Which of 9 crystals that contain boron has a volume per atom of 26.33 Å³ within 0.50 Å³? To answer this, the volume per atom was calculated candidate by candidate using PET-MAD-S 1.6 in UPET 0.3.1.

The following table lists the known mean atomic mass of each candidate.

| candidate | mean atomic mass (u) |
|---|---|
| AlB4P5 (R3m) | 22.5 |
| In2BSb2As (Pm) | 93.1 |
| AlGaB2As4 (P-42m) | 52.3 |
| Al3BC3 (P6_3/mmc) | 18.3 |
| Al2B3N5 (C2) | 15.6 |
| AlBSb2 (R3m) | 70.3 |
| B2SbN (R3m) | 39.3 |
| SrSnB2O6 (R-3) | 32.4 |
| Ga2BSb2As (I-4m2) | 78.1 |

Earlier results for crystals that contain boron show that those with a higher mean atomic mass mostly have a larger volume per atom. This trend guided the choice of candidates. The calculation for B2SbN, taken first, yields 12.36 Å³. This is below the target, so a crystal with a higher mean atomic mass was chosen next: In2BSb2As, whose mean atomic mass is 93.1 u. It gives 26.53 Å³. This crystal meets the criterion, and the search stops here.